Question: which of 11 crystals that contain silicon has a minimum direct gap of 2.9 eV, within 0.2 eV? The minimum direct gap is calculated with PBE+D3(BJ) in CP2K, one candidate at a time. The mean atomic mass of each candidate is already known:

| candidate | structure | mean atomic mass (u) |
|---|---|---|
| SiO2 | I4_1/amd | 20.0 |
| SiGeO4 | I4_1md | 27.5 |
| LiSiNO | Pca2_1 | 16.3 |
| SiGeN2 | R3m | 32.2 |
| SiGeSn2O8 | Pm | 38.8 |
| SiS2 | Ibam | 30.7 |
| SiGe3O8 | Immm | 31.2 |
| SiO2 | C2 | 20.0 |
| SnSiO4 | F222 | 35.1 |
| SiGe3 | P3m1 | 61.5 |
| Ca2Si | Pnma | 36.1 |

For crystals that contain silicon, a higher mean atomic mass has mostly gone with a smaller minimum direct gap in earlier results, and the choice follows this.

For SiGe3, the first candidate, the minimum direct gap is 0.3 eV. The result is below the target. A lower mean atomic mass is needed, so SiGeSn2O8 (38.8 u) comes next and gives 1.1 eV. The value falls short of the target, so the choice moves to a lower mean atomic mass. SiS2 (30.7 u) gives 2.9 eV. With this result the target 2.9 eV is met, and this crystal is the answer.